### Biaxial strain in the (0001) plane and the density of Ti2CN (R-3m)

The task is to find the biaxial strain in the (0001) plane at which Ti2CN (R-3m) has a density of 5.132 g/cm³, to within 0.010 g/cm³. Calculations with PBEsol, run in Quantum ESPRESSO 7.5, are used for this. Only the settings 0, +1, +2 and +3 % can be computed.

A first calculation at 0 % gives 5.272 g/cm³. So far the value is too high. It is known that stretching a crystal usually lowers its density. The search therefore moves to +1 %, with the result 5.199 g/cm³. A linear estimate gives about +1.9 %. The next run uses the nearest available setting, +2 %, and yields 5.125 g/cm³. This meets the target of 5.132 g/cm³ within the tolerance. The search is complete.

In order of execution, the runs described above are as follows.

<table>
<tr><th>strain (%)</th><th>density (g/cm³)</th></tr>
<tr><td>0</td><td>5.272</td></tr>
<tr><td>1</td><td>5.199</td></tr>
<tr><td>2</td><td>5.125</td></tr>
</table>